Runs with r2SCAN in the unnamed plane-wave code search for the share of Mg replaced by Zn that brings the mean nearest-neighbour distance of Mg (hcp) to 3.19 Å, within 0.03 Å. Runs are possible only at 0, 12.5, 50, 75 and 100 %.

Run one: 50 %, giving 2.81 Å.

That is too low. One run cannot show which way to go, so a second one follows at 100 %. It gives 2.65 Å.

That moved away from the target. On the other side, at 12.5 %, the value is 3.07 Å.

The change helped but did not suffice. At 0 %, further along, the value is 3.17 Å.

Here the search ends, since the result is within the tolerance.

Below, each run from the text above appears in sequence.

| share replaced (%) | mean nearest-neighbour distance (Å) |
|---|---|
| 50 | 2.81 |
| 100 | 2.65 |
| 12.5 | 3.07 |
| 0 | 3.17 |